The question is which share of B replaced by Ga brings the Debye temperature of BP (zinc blende) to 462.73 K, within 10.00 K. It is answered with PBEsol in VASP 6.6.1. Values are available at 0, 25, 50, 75 and 100 %. Other settings have no entries.

The first run, at 50 %, gives 618.88 K. Too high. A single run gives no direction, so we try 100 %. The result is 435.48 K. Since the target lies between the runs at 50 % and 100 %, we try 75 %. The result is 506.97 K. No available setting works. 75 % gives a result on one side of 462.73 K and 100 % on the other. They are neighbours. Both miss the tolerance. The nearest result is 435.48 K, from 100 %. Interpolating between the two gives about 90 %.